**The minimum direct gap of crystals of three elements: finding a match to a target**

The task: find which of 10 crystals of three elements reaches a minimum direct gap of 7.26 eV, within 0.30 eV, calculating one candidate at a time with HSE06 in VASP 6.6.1. These calculations use structures previously relaxed with PBEsol. The candidates and their known mean atomic mass are as follows:

| candidate | mean atomic mass (u) |
|---|---|
| SnSb2O6 (R3) | 51 |
| Ge5SnN8 (R-3m) | 42 |
| KCu3O2 (R-3m) | 44 |
| Y3AlO6 (R3) | 39 |
| Si3Ge4Sn (Pmm2) | 62 |
| SiC2O6 (C222) | 16 |
| BaTiO3 (P6_3/mmc) | 47 |
| BiSbTe3 (C2) | 143 |
| CuBO2 (I-42d) | 27 |
| ScPO4 (I4_1/amd) | 23 |

Earlier results for crystals of three elements show that those with a higher mean atomic mass mostly have lower values of minimum direct gap. This guides the choice. The first result, for BaTiO3, is 3.31 eV. The value is too low, so SiC2O6 is tried next for its lower mean atomic mass of 16 u. It gives 8.83 eV. The value is too high, so Y3AlO6 is tried next for its higher mean atomic mass of 39 u. It gives 6.36 eV. Through the last two results, a straight line meets the target near a mean atomic mass of 31 u. CuBO2, with 27 u, is closest of those left and gives 3.10 eV. CuBO2 does not follow the rule of thumb: its result is further from the target. Other factors besides the mean atomic mass play a part, and the search continues. With the value too low, ScPO4 follows, having a lower mean atomic mass of 23 u. It gives 7.14 eV. This is the crystal that was looked for, and the search ends.